# Formation energy search among crystals that contain silicon

Search among 11 crystals that contain silicon for a formation energy of -0.55 eV/atom (tolerance 0.06 eV/atom). Each candidate run separately, PBE in CP2K 2026.2.

Volume per atom for each candidate, from earlier calculations:

| candidate | structure | volume per atom (Å³) |
|---|---|---|
| Ta3Co3SiGe2 | P-6 | 13.93 |
| HfSi2Ge2Sn3O16 | Pmm2 | 10.82 |
| SnGeSiC | Cm | 18.98 |
| CoSi2 | fluorite | 12.82 |
| HfTiSiGe | Pmmm | 17.08 |
| CaZrSi2As2 | Imm2 | 20.88 |
| CdSiGeSnO7 | P1 | 13.01 |
| PtIrSiGe | Pmn2_1 | 15.64 |
| HfTi2TaSi4 | Pmmm | 15.78 |
| HfTi3Si8 | Amm2 | 14.94 |
| Si3GeO8 | Cmmm | 8.50 |

Among crystals that contain silicon, those with a larger volume per atom have mostly had a higher formation energy in earlier results, so the search uses volume per atom as a guide.

The first candidate, HfTi2TaSi4, gives -0.43 eV/atom. Too high, so the search moves to a smaller volume per atom. HfTi3Si8, with 14.94 Å³, gives -0.56 eV/atom. This is the crystal sought. Search closed.